This memo describes a search among 10 crystals of three elements for a crystal whose volume per atom is 31.2 Å³, within 0.8 Å³. Each candidate is calculated in turn with PET-MAD-S 1.6 in UPET.

Below is a table of the candidates and their known mean atomic mass.

| candidate | structure | mean atomic mass (u) |
|---|---|---|
| Cd2SeS | Pmn2_1 | 84 |
| Pb2SbBr | P4/mmm | 154 |
| CsW2S6 | Fd-3m | 77 |
| Pd2GeSn | Pmn2_1 | 101 |
| Ga5In3C6 | Pm | 55 |
| CdPbTe2 | Imma | 144 |
| Ti7NbC4 | R3m | 40 |
| Ti2SiGe3 | P2/c | 57 |
| Sc2CuAu | P4/mmm | 88 |
| K2PdBr4 | P4/mmm | 72 |

The selection is guided by a trend seen in earlier results for crystals of three elements: a higher mean atomic mass mostly comes with a larger volume per atom.

A first calculation for Pb2SbBr gives a volume per atom of 33.3 Å³.

The result is above the target. We therefore move to a crystal with a lower mean atomic mass, namely CdPbTe2 (144 u), which gives 31.6 Å³.

With this result, the search for a crystal near 31.2 Å³ is complete.